The aim is to find the biaxial strain in the (001) plane at which CoNiMoSi6 (I4mm) has a mean nearest-neighbour distance of 2.316 Å, within 0.001 Å. The runs were made with PET-OMAD-S in UPET. For this question the available settings are -1.5, 0, +1.5 and +3 %. No other values can be computed.

Starting at 0 %, the calculation gives 2.321 Å. Here the value is too high, and stretching a crystal usually moves its atoms apart. This points to -1.5 % as the next setting, which yields 2.316 Å. This is within the tolerance of the target, so the search ends after two runs.